The 9 candidates are crystals that contain aluminium, and the aim is a formation energy of −0.98 eV/atom within 0.04 eV/atom. Calculations use PBE in Quantum ESPRESSO 7.5, one candidate per run.

Earlier calculations give the following values of volume per atom for the candidates.

```
candidate    structure  volume per atom (Å³)
Al6Co3AgIr2      P-3m1                 13.17
Sc2AlBi3         P-6m2                 27.79
Al6Cu2Rh          C2/m                 16.57
Zr4AlCdC2        P-6m2                 17.94
Al3PN2          Cmc2_1                 13.27
Al3As2P           Imm2                 22.61
YSc2AlN4           R3m                 11.54
AlIn2As3         P-3m1                 22.08
TiAlN2           P-4m2                 11.54
```

The choice was guided by earlier results for crystals that contain aluminium: where the volume per atom is larger, the formation energy is mostly higher as well.

A first calculation, for Zr4AlCdC2, gives −0.65 eV/atom. The value lies above the target. A smaller volume per atom is therefore sought, and Al3PN2, at 13.27 Å³, gives −1.01 eV/atom. The search is complete after two runs: Al3PN2 gives −1.01 eV/atom.